## Screening crystals that contain silver for a target band gap

This workflow searches 13 crystals that contain silver for one whose band gap equals 2.5 eV to within 0.1 eV, calculating candidates one after another with BEEF-vdW in VASP. The following table gives the mean nearest-neighbour distance of the candidates, taken from calculations made earlier.

| candidate | structure | mean nearest-neighbour distance (Å) |
|---|---|---|
| InTlAg2S4 | I-4 | 2.552 |
| Mg2AlAgSe4 | I-42m | 2.505 |
| AlAgSnTe4 | I-4 | 2.723 |
| YAgO2 | P6_3/mmc | 2.151 |
| AgHgSI | Pmma | 2.638 |
| MgAg2SiSe4 | I-42m | 2.456 |
| ScAgO2 | R-3m | 2.123 |
| MgCuAgSiSe4 | I-4 | 2.428 |
| AlAgS2 | I-42d | 2.360 |
| Al4Co2AgRu | I4/mmm | 2.507 |
| Al2CuAgTe4 | I-4 | 2.680 |
| AlAgTe2 | I-42d | 2.713 |
| Ag4TeSe5 | I4/m | 2.782 |

Among crystals that contain silver, earlier results show that those with a larger mean nearest-neighbour distance mostly have a smaller band gap. This guides the choice of the next candidate.

The first calculation, for Mg2AlAgSe4, yields 1.8 eV.

Since the result lies below the target, a crystal with a smaller mean nearest-neighbour distance is taken next: AlAgS2, at 2.360 Å, which gives 2.0 eV.

With the last result too low, YAgO2 is chosen next for its smaller mean nearest-neighbour distance of 2.151 Å. Its calculation gives 2.5 eV.

With this value the crystal meets the requirement, and no further candidates need to be calculated.